Which of these 10 films that contain antimony has an ionisation energy of 4.841 eV, to within 0.020 eV? We work through them one at a time with r2SCAN in GPAW. The table below lists the band gap of each candidate, taken from earlier calculations.

```
candidate          crystal structure    film  band gap (eV)
Al4InSb4P(100)                   I-4   9.6 Å            0.7
In2SbAs(11-20)                   R3m   4.5 Å            1.6
Al2InSb2As(010)                   Cm   4.4 Å            1.7
Al2SbP(11-20)                    R3m  12.4 Å            0.9
AlGa2Sb2As(11-20)               P3m1   6.4 Å            0.4
Al2InSbAs2(100)                 Imm2   8.4 Å            1.2
Al2GaSb2As(010)                 Imm2   6.4 Å            0.4
Al4SbAs2P(11-20)                P3m1   8.2 Å            1.7
GaInSb2(11-20)                   R3m   6.7 Å            0.3
In3Sb2As(100)                  I-4m2   9.0 Å            0.9
```

Among films that contain antimony, a larger band gap mostly goes with a higher ionisation energy, according to earlier results. This tells us where to look first. For AlGa2Sb2As(11-20), the first candidate, the ionisation energy is 5.114 eV. To bring the value down we choose a smaller band gap: GaInSb2(11-20) has 0.3 eV and gives 4.837 eV. That meets the target of 4.841 eV within the tolerance, and the search stops here.